Here I determine, with SevenNet-l3i5 calculations in SevenNet 0.13.0, the pressure at which TiTaNbRu3 (Pmm2) has a density of 11.424 g/cm³ within 0.020 g/cm³. I could only run the calculations at 0, 2, 4 and 8 GPa.

At 0 GPa, the first result is 10.957 g/cm³. So far the result is too low, and pressure raises the density. I therefore tried 2 GPa next and got 11.066 g/cm³. Drawing a straight line through the last two results, I expect the target at about 8.6 GPa. At 8 GPa, the nearest setting, I get 11.418 g/cm³. This falls within the tolerance, so I ended the search.